Find one of 9 crystals of space group P-43m whose minimum optical phonon frequency is 43 cm⁻¹, within 8 cm⁻¹. You compute the candidates one after another using LDA in the unnamed code.

The table below lists the bulk modulus of each candidate, taken from earlier calculations.

| candidate | bulk modulus (GPa) |
|---|---|
| In4SbP3 | 63 |
| In4Sb3P | 51 |
| SiSn3C4 | 163 |
| ZnCd3Te4 | 48 |
| Al3BN4 | 242 |
| Si3SnC4 | 205 |
| Al3BAs4 | 87 |
| Al3BP4 | 104 |
| Al4PN3 | 163 |

Among crystals of space group P-43m, those with a higher bulk modulus mostly have a higher minimum optical phonon frequency in earlier results, and this guides our choice.

For SiSn3C4, the first candidate, you obtain 142 cm⁻¹.

Too high, so you choose Al3BAs4, whose bulk modulus is lower at 87 GPa. The calculation gives 102 cm⁻¹.

The result lies above the target. You move to a lower bulk modulus and pick ZnCd3Te4 (48 GPa), which yields 36 cm⁻¹.

The value is close enough to 43 cm⁻¹, so this crystal is the answer.